Finding the biaxial strain in the (100) plane at which Ni3Sn3Sb (Cm) reaches a target volume per atom

To find the biaxial strain in the (100) plane that brings the volume per atom of Ni3Sn3Sb (Cm) to 17.95 Å³ (tolerance 0.01 Å³), we ran a series of vdW-DF-C09 calculations in SIESTA 5.4.2. Within this study, runs can be made at 0, +0.5, +1 and +1.5 % and at no other setting.

We started at +1 %, which gives 18.13 Å³. At this stage the result was too high. It is known that stretching a crystal usually gives it more volume, so +0.5 % was chosen next, giving 18.04 Å³. From a straight line through the two most recent points, the target lies at roughly 0.00 %. At 0 %, the closest setting available, we obtain 17.95 Å³. This lies within the tolerance, and the search for 17.95 Å³ ended after three runs.

A full record of the runs, kept in the order of execution, is given in the table below.

| strain (%) | volume per atom (Å³) |
|---|---|
| 1 | 18.13 |
| 0.5 | 18.04 |
| 0 | 17.95 |